Selection of a crystal by mean nearest-neighbour distance from crystals that contain zirconium

Target: a mean nearest-neighbour distance of 2.5982 Å, within 0.0100 Å. Candidates: 11 crystals that contain zirconium. Method: rev-vdW-DF2 in VASP 6.6.1, one candidate per run. Known beforehand for all candidates is the mean atomic mass, given here:

| candidate | mean atomic mass (u) |
|---|---|
| Zr2TiWSe8 (P2/m) | 87 |
| Zr2InN (P6_3/mmc) | 78 |
| Zr2TiSe3S3 (P3m1) | 63 |
| ZrSn2SeS5 (P3m1) | 63 |
| ZrB2 (P6/mmm) | 38 |
| ZrCu (P4/nmm) | 77 |
| Zr5TeSe8S (P3m1) | 83 |
| ZrPt2S6 (P-31m) | 75 |
| Zr2HfVSe8 (P2/m) | 87 |
| Zr2Te3S (P-3m1) | 100 |
| ZrHfCl8 (P2) | 55 |

The choice of the next candidate follows a trend from earlier results for crystals that contain zirconium: where the mean atomic mass is higher, the mean nearest-neighbour distance is mostly larger as well.

The search starts with ZrCu, which gives 2.7135 Å. Above target, so the next candidate is ZrSn2SeS5, with a lower mean atomic mass of 63 u. It gives 2.6033 Å. The search ends with this crystal.